**Band gap as a selection criterion within crystals of space group R3**

The aim is to find, among 13 crystals of space group R3, a crystal whose band gap is 4.223 eV to within 0.200 eV. The band gap was computed with LDA in CP2K 2026.2, one candidate at a time. We did not relax the structures again. They had already been relaxed with PBEsol. Before the search, the mean atomic mass of each candidate was already available. It is listed below.

| candidate | mean atomic mass (u) |
|---|---|
| Ti2MnCuO6 | 31.02 |
| MgCdGeSnO6 | 42.40 |
| Ti2CdSnO6 | 42.28 |
| ZnCdSn2O6 | 51.12 |
| Al3GaO6 | 24.67 |
| TiCuSn2O6 | 44.48 |
| LaSc2AlO6 | 35.18 |
| MnFeBiSbO6 | 53.75 |
| CoNi3Ge4 | 65.69 |
| Mg2SiGeO6 | 24.53 |
| GaInO3 | 46.51 |
| Al4CoNi3 | 42.87 |
| Ga2InBiO6 | 55.92 |

The choice is guided by earlier results for crystals of space group R3: those with a higher mean atomic mass mostly have a smaller band gap.

The first candidate is CoNi3Ge4, whose band gap comes out as 0.000 eV. Too low a value calls for a lower mean atomic mass. The next candidate is LaSc2AlO6, at 35.18 u, and it gives 4.089 eV. This meets the target: LaSc2AlO6 gives 4.089 eV. In total, two runs were made.